The question is which of 8 crystals that contain calcium has an effective electron mass of 0.52 mₑ, within 0.01 mₑ. The effective electron mass is calculated with HSE06 in VASP 6.6.1, one candidate at a time.

The table below lists the minimum direct gap for each candidate, taken from earlier calculations.

```
candidate         minimum direct gap (eV)
CaInAsO (P6_3mc)                     1.59
CaIn2O4 (spinel)                     3.56
Ca6SeS5 (P-62m)                      3.90
Ca2SnO4 (I4/mmm)                     5.06
CaAg2S2 (P-3m1)                      1.87
CaSn2O5 (C2/c)                       3.31
SrCaO2 (R-3m)                        5.20
CaPb2O5 (C2/c)                       1.68
```

Among crystals that contain calcium, a larger minimum direct gap has generally gone together with a larger effective electron mass in earlier results, which helps to decide which candidate to try.

Starting with CaPb2O5, the calculation gives 0.26 mₑ. To bring the result up, a crystal with a larger minimum direct gap is needed, and Ca2SnO4, with a minimum direct gap of 5.06 eV, gives 0.36 mₑ. That is too low, so a crystal with a larger minimum direct gap is chosen next: SrCaO2, whose minimum direct gap is 5.20 eV. It gives 0.52 mₑ. With this the result falls inside the tolerance, which identifies the crystal that was looked for.